At which strain along [100] under uniaxial stress does CaCoO2 (P4/mmm) attain a volume per atom of 11.755 Å³, within 0.005 Å³? PBE calculations in VASP 6.6.1 address this. The accessible settings are limited to -1.6, -0.8, 0, +0.8 and +1.6 %.

We start at +1.6 % and obtain 11.804 Å³.
Physical reasoning sets the next step: stretching a crystal usually gives it more volume. As the value is too high, the search continues at 0 % and obtains 11.752 Å³.
The result agrees with the target of 11.755 Å³ within the tolerance, and the search is complete.